# Crystals of space group Immm selected by formation energy

This section identifies which of 13 crystals of space group Immm has a formation energy of −1.51 eV/atom, within 0.09 eV/atom. The formation energy is calculated for one candidate at a time with SevenNet-0 in SevenNet.

Earlier calculations give the mean nearest-neighbour distance of each candidate, as listed in the following table.

```
candidate  mean nearest-neighbour distance (Å)
HfTi2N3                                 2.1614
TiSi2SnO8                               1.8409
MnFeNi5Pt                               2.5390
HfNb2N3                                 2.1903
ZrSi2SnO8                               1.8543
HfSi2GeO8                               1.8424
HfSi2SnO8                               1.8530
Zr2HfO6                                 2.2066
Ag2PdO2                                 2.1602
Ti2NbCN2                                2.1394
Ti2NbC3                                 2.1755
CoNi2Si6                                2.3210
Si3SnO8                                 1.7997
```

For crystals of space group Immm, previous results show a higher formation energy in most cases where the mean nearest-neighbour distance is larger. This relation directs the search.

The search begins with HfNb2N3, whose formation energy comes out as −1.24 eV/atom.

This is too high, so a crystal with a smaller mean nearest-neighbour distance is taken next: Ti2NbCN2, whose mean nearest-neighbour distance is 2.1394 Å. It gives −1.33 eV/atom.

As the result exceeds the target, the next candidate has a smaller mean nearest-neighbour distance. This is HfSi2SnO8, at 1.8530 Å, which gives −2.49 eV/atom.

The value lies below the target. The search therefore moves to ZrSi2SnO8, with a larger mean nearest-neighbour distance of 1.8543 Å, and obtains −2.42 eV/atom.

The search ended without a match. The results so far and the rule that guided the search place the wanted crystal at a mean nearest-neighbour distance between 1.8543 Å and 2.1394 Å, but none of the untried candidates lies in that range. The closest result was that of Ti2NbCN2, at −1.33 eV/atom.